Among 10 crystals of four elements, we look for a band gap of 3.263 eV, give or take 0.100 eV. The candidates are calculated one after another using PBEsol in CP2K 2026.2. Before these calculations, all structures had been relaxed with r2SCAN.

Here are the candidates together with their known mean atomic mass.

```
candidate          mean atomic mass (u)
ZrHfSnO6 (P3m1)                    53.8
HfSn2Pb3O9 (Cmmm)                  78.8
ZnCdSi4O10 (Amm2)                  28.1
LaYAl2O6 (P-3m1)                   37.8
Al3NiCuRu (Amm2)                   50.7
Y4HfGe3O14 (R-3m)                  44.4
ZrHfPb2O6 (R3m)                    78.0
Li4TiCO6 (C2)                      15.3
ZrPtSn2S8 (C2/m)                   65.0
Sc2HfGeO7 (Cm)                     41.2
```

Among crystals of four elements, a higher mean atomic mass has mostly gone with a smaller band gap in earlier results, which helps us decide what to try.

Our first calculation is for Sc2HfGeO7, and it gives a band gap of 4.381 eV.

Too high. We move to ZrHfSnO6, whose mean atomic mass is higher at 53.8 u, and get 2.691 eV.

From a straight line through the last two points, the target should sit at a mean atomic mass of about 49.5 u. Al3NiCuRu, at 50.7 u, is the closest one left and gives 0.000 eV.

The result for Al3NiCuRu moved away from the target, against the rule of thumb, so the mean atomic mass is not all that counts. The search goes on. We need to go up, so we try a lower mean atomic mass: Y4HfGe3O14 at 44.4 u, which gives 3.273 eV.

That lies close enough to 3.263 eV, so this is the crystal the search was meant to find.